Choosing the share of Sn replaced by Pb that gives SiGe2Sn (Cm) a wanted mean nearest-neighbour distance

The task is to find the share of Sn replaced by Pb that gives SiGe2Sn (Cm) a mean nearest-neighbour distance of 2.4937 Å. The result may differ from the target by 0.0010 Å. Each run uses PBEsol in GPAW. The only settings that can be computed are 0, 33.3, 66.7 and 100 %.

A first calculation at 33.3 % yields 2.4869 Å.

The first value lies below the target. One run cannot tell which way to move. A second run at 66.7 % gives 2.4938 Å.

The result falls inside the tolerance. The search is complete.

Exactly 2.4937 Å would lie at about 66.2 %. This follows from interpolating between the runs.